# Finding the share of Ti replaced by Hf that gives TiSi (Cmmm) a target lattice parameter b

Using r2SCAN in VASP, I searched for the share of Ti replaced by Hf that gives TiSi (Cmmm) a lattice parameter b of 4.1434 Å, within 0.0100 Å. I can give results for 0, 6.25, 12.5 and 25 % only, since these are the settings at which runs are possible.

The first run, at 6.25 %, gives 4.2169 Å. That is too high, and from one run I cannot tell which way to go, so I make a second run at 25 %. It gives 4.3497 Å. I turn to the other side with 0 %, as the last step went the wrong way. This gives 4.1437 Å. That is close enough to the target of 4.1434 Å, and the search ends here.